### Finding the biaxial strain in the (0001) plane at which MoSeS (R3m) reaches a target band gap

Calculations with LDA in GPAW are used to find the biaxial strain in the (0001) plane at which the band gap of MoSeS (R3m) equals 0.77 eV to within 0.01 eV. Prior to the calculations reported here, each structure was relaxed with r2SCAN+D3(BJ). Within this work, runs are possible at -1.5, -0.75, 0, +0.75 and +1.5 % and at no other settings.

Starting at 0 %, the calculation gives 0.75 eV. This is too low, and a single run does not show which way to go, so a second run is made at +1.5 %. It gives 0.61 eV. The direction of the last step was wrong, and -1.5 %, on the opposite side, is tried next. The result is 0.80 eV. According to a linear estimate from the last two runs, the target lies near -1.03 %. The closest available setting, -0.75 %, gives 0.77 eV. With this value inside the tolerance, the search is complete after four runs.